**Selecting from crystals that contain calcium by their maximum zone-centre phonon frequencies without LO shift**

Calculations with MACE-MPA-0, carried out in MACE for one candidate after another, are used to find which of 10 crystals that contain calcium has a maximum zone-centre phonon frequency without LO shift of 587.19 cm⁻¹ within 20.00 cm⁻¹. The table that follows lists the mean nearest-neighbour distance of each candidate, taken from earlier calculations.

| candidate | mean nearest-neighbour distance (Å) |
|---|---|
| Ca5CdO6 (Cm) | 2.2972 |
| Ca3GeSe4 (Pmmm) | 2.9299 |
| BaCaNb2O6 (P4mm) | 2.1686 |
| Ca2PbP2 (P-4m2) | 2.9654 |
| CaMgV2P4 (P4/mmm) | 2.5757 |
| Ca2YNbO6 (Cc) | 2.0903 |
| Ca2LaNbO6 (P4/mmm) | 2.2501 |
| Ca2Li2Mg2O5 (P-3m1) | 2.1745 |
| Ca3PbO4 (C2/m) | 2.4057 |
| Ca2TiTaO6 (I4/m) | 2.0955 |

Among crystals that contain calcium, a larger mean nearest-neighbour distance has mostly gone together with a lower maximum zone-centre phonon frequency without LO shift in earlier results, and the search makes use of this.

The search starts with Ca5CdO6. Its maximum zone-centre phonon frequency without LO shift is 454.25 cm⁻¹. Being too low, the value points to a smaller mean nearest-neighbour distance. Accordingly, Ca2YNbO6 (2.0903 Å) is calculated next, giving 729.89 cm⁻¹. The linear estimate from the last two results is a mean nearest-neighbour distance of about 2.1974 Å. Closest to this among those left is Ca2Li2Mg2O5 at 2.1745 Å, giving 571.97 cm⁻¹. Since this falls within the tolerance, the search is complete and this crystal is the answer.